We have been working through 9 crystals that contain zinc to find one with a maximum zone-centre phonon frequency without LO shift of 187 cm⁻¹, within 6 cm⁻¹, by calculating the maximum zone-centre phonon frequency without LO shift of each candidate in turn with LDA in Quantum ESPRESSO 7.5.

The mean nearest-neighbour distance of each candidate is known from earlier calculations and is listed in the table below.

| candidate | structure | mean nearest-neighbour distance (Å) |
|---|---|---|
| CaZnSeS | P3m1 | 2.450 |
| ZnHgS2 | R3m | 2.347 |
| ZnCd2HgS4 | P-4m2 | 2.430 |
| ZnTe | zinc blende | 2.597 |
| ZnCdTe2 | R3m | 2.648 |
| ZnS | zinc blende | 2.292 |
| ZnCd2Te2Se | P3m1 | 2.635 |
| ZnCd3S4 | P-43m | 2.381 |
| ZnCdSe2 | R3m | 2.461 |

Within crystals that contain zinc, earlier results show the mean nearest-neighbour distance and the maximum zone-centre phonon frequency without LO shift moving in opposite directions for the most part, with a larger mean nearest-neighbour distance mostly meaning a lower maximum zone-centre phonon frequency without LO shift, and this informed the order of the search.

For ZnTe, the first candidate, the maximum zone-centre phonon frequency without LO shift turned out to be 194 cm⁻¹.

This is too high, so we turned next to a crystal with a larger mean nearest-neighbour distance, namely ZnCd2Te2Se, whose mean nearest-neighbour distance is 2.635 Å. It gave 192 cm⁻¹.

This is the crystal that was sought, so the search ended here after two runs.